### A target mean nearest-neighbour distance among crystals that contain oxygen

The question here is which of 13 crystals that contain oxygen has a mean nearest-neighbour distance of 2.23 Å, within 0.03 Å. The mean nearest-neighbour distance is calculated for one candidate at a time with SevenNet-0 in SevenNet. Each candidate's mean atomic mass is known in advance, as the following table shows.

\begin{tabular}{lrr}
\hline
candidate & structure & mean atomic mass (u) \\
\hline
NaLi4ReO6 & C2 & 27.7 \\
LaTaSn2O6 & Pmm2 & 65.3 \\
Na3InO2 & Pmmm & 36.0 \\
NaCo5O3F5 & Cm & 32.9 \\
Zr2HfSiO8 & C222 & 43.1 \\
LuAgSO & I-4m2 & 82.7 \\
Pb2TeO & R-3m & 139.5 \\
BaSrZrPbO6 & Pmm2 & 61.9 \\
ZrSi2O6 & C2 & 27.0 \\
Re2WMoO12 & P4mm & 52.8 \\
HfCdSi2O7 & C2 & 41.7 \\
Rb2Hf2O5 & P4/mmm & 67.5 \\
GeSnO4 & P-6m2 & 42.6 \\
\hline
\end{tabular}

For crystals that contain oxygen, earlier results indicate that a higher mean atomic mass usually comes with a larger mean nearest-neighbour distance. The search uses this as a guide. Starting with HfCdSi2O7, the calculation gives 1.73 Å. Too low a result points to a higher mean atomic mass, and LuAgSO, at 82.7 u, is calculated next, yielding 2.45 Å. Linear estimation from the last two results gives a mean atomic mass of about 70.2 u. Of the remaining crystals, Rb2Hf2O5, at 67.5 u, lies nearest, and it yields 2.24 Å. Since the result is close enough to the target of 2.23 Å, this is the crystal sought, found after three runs.